### Finding the pressure at which MgSn5O6 (P4mm) has the mean nearest-neighbour distance we want

Which pressure brings the mean nearest-neighbour distance of MgSn5O6 (P4mm) to 2.1651 Å? We accept anything within 0.0010 Å. To find out, we run rev-vdW-DF2 in VASP 6.6.1. The catch is that runs exist for 0, 1.5, 3, 4.5 and 6 GPa and for nothing in between.

We start at 0 GPa. The result is 2.1785 Å. Right now we are too high. From physics, pressure usually brings the atoms closer together. So the next run should use 3 GPa. That run gives 2.1648 Å. That result falls inside the tolerance. The search ends here, with two runs in total.